# Share of O replaced by S required for a given mean nearest-neighbour distance of WMoO4 (single layer)

The aim is to find the share of O replaced by S at which the mean nearest-neighbour distance of WMoO4 (single layer) reaches 2.3144 Å, within 0.0400 Å. This is determined with PET-MAD-S 1.6 calculations in UPET 0.3.1. Runs are available at 0, 25, 50, 75 and 100 % and at no intermediate or further settings.

The first calculation is done at 75 % and gives 2.2311 Å. The result is too low. A second run at 25 % is needed to see the direction of the change and gives 2.0797 Å. The value moved away from the target. The next run is therefore at 100 %, on the opposite side, and gives 2.4079 Å. The search ends without a setting that fits. Between 75 % and 100 %, two neighbouring settings, the result passes 2.3144 Å, yet neither is close enough. The best is 75 % at 2.2311 Å. Interpolating linearly gives about 87 % for the target.